Identification of a crystal with a given minimum direct gap from among crystals that contain magnesium

Among 14 crystals that contain magnesium, one is sought whose minimum direct gap equals 4.0 eV within 0.1 eV. The candidates are calculated one after the other with HSE06 in VASP. The geometries used here come from a relaxation carried out beforehand with r2SCAN.

The mean atomic mass is known for every candidate and is given in the following table.

| candidate | structure | mean atomic mass (u) |
|---|---|---|
| CaMgS2 | P4/mmm | 32.1 |
| SrMgS2 | P4/mmm | 44.0 |
| Mg4CdSe2S3 | R3m | 46.4 |
| MgZn2Cd3O6 | P31m | 49.0 |
| MgHg4S5 | I-4 | 98.7 |
| Mg2Zn3TeS4 | R3m | 50.1 |
| KMgBiH6 | P3m1 | 30.9 |
| KMgSb | P4/nmm | 61.7 |
| Mg2Zn5CdO8 | Cm | 38.5 |
| MgCuP | P4/nmm | 39.6 |
| MgCd3O4 | Cmmm | 53.2 |
| MgTiO3 | R-3 | 24.0 |
| LaMgAlO4 | Aem2 | 36.3 |
| MgC2 | rutile | 16.1 |

The choice is guided by earlier results for crystals that contain magnesium: where the mean atomic mass is higher, the minimum direct gap mostly takes a smaller value.

1. The first crystal calculated is SrMgS2, with a result of 2.5 eV.
2. The value is too low. Taking MgC2 next, whose mean atomic mass is 16.1 u and thus lower, gives 4.0 eV.

This lies within the tolerance, and the crystal is accordingly the one sought.